**Candidates among crystals that contain lead for a chosen volume per atom**

Among 13 crystals that contain lead, one with a volume per atom of 25.16 Å³ (tolerance 0.80 Å³) is sought. The volume per atom is calculated candidate by candidate using vdW-DF-C09 in SIESTA 5.4.2.

The candidates are listed below with their mean atomic mass, which is already known.

```
candidate          structure  mean atomic mass (u)
HfTiPb2O6               P4mm                 73.68
CsPbBr3     cubic perovskite                115.96
La2SnPbO6             P4/mmm                 69.97
CaTiSnPbO6             F-43m                 50.98
SrHfSnPbO6            P4/mmm                 68.80
PbCl2                   Pnma                 92.70
Ba2TiPbO6              Fm-3m                 62.57
SnPbO3      cubic perovskite                 74.78
FeMoPbP                   Pm                 97.49
Si3Pb                   P3m1                 72.86
Pb3Te2Se               P-3m1                159.30
InCuPb2               P4/mmm                148.19
Ge4Pb7C3                 R3m                126.93
```

Earlier results for crystals that contain lead show that those with a higher mean atomic mass mostly have a larger volume per atom, which guides the choice of candidate. Starting with SrHfSnPbO6, the result is 13.87 Å³. Too low, so CsPbBr3 is chosen next for its higher mean atomic mass of 115.96 u. Its result is 39.48 Å³. Drawing a straight line through the two latest results gives a mean atomic mass of about 89.59 u. PbCl2, with 92.70 u, is the nearest of those remaining and gives 25.31 Å³. This is the crystal being sought, so the search ends here.